Among 17 crystals of three elements, a crystal with a minimum direct gap of 1.33 eV, within 0.09 eV, is sought. Candidates are calculated one after another with PBEsol+D3(BJ), using VASP. The underlying structures are those obtained from an earlier relaxation with r2SCAN.

The following table lists the candidates with their previously known mean atomic mass.

| candidate | structure | mean atomic mass (u) |
|---|---|---|
| SiCN2 | Pmn2_1 | 17.03 |
| Al4GaAs5 | Cm | 55.23 |
| CaCd2P2 | P-3m1 | 65.37 |
| Al3GaO6 | R-3 | 24.67 |
| SrAl2Se4 | Cccm | 65.35 |
| AlGaS3 | C2/m | 38.58 |
| CaBe2As2 | P-3m1 | 41.59 |
| MgZnO2 | Pmc2_1 | 30.42 |
| AlInP2 | I-42d | 50.94 |
| AgAuF4 | I4/mcm | 63.47 |
| MgZnO2 | C2/m | 30.42 |
| SrBi2O6 | P-31m | 66.84 |
| BaCu2O2 | I4_1/amd | 59.28 |
| GaCuTe2 | I-42d | 97.12 |
| Al2GaAs3 | P3m1 | 58.08 |
| SrCa2As2 | P-3m1 | 63.52 |
| Ga2TeSe2 | P1 | 85.00 |

For crystals of three elements, the minimum direct gap is mostly smaller where the mean atomic mass is higher, according to earlier results. This relation informs the selection.

The search starts with SiCN2, for which the calculation gives 2.27 eV.

Since the value exceeds the target, the next candidate should have a higher mean atomic mass. The calculation for AlGaS3, whose mean atomic mass is 38.58 u, gives 1.51 eV.

A linear estimate through the last two points indicates a mean atomic mass of about 43.68 u for the target. The remaining candidate nearest to this is CaBe2As2, at 41.59 u, which gives 1.30 eV.

The crystal thus meets the target of 1.33 eV, and the search concludes.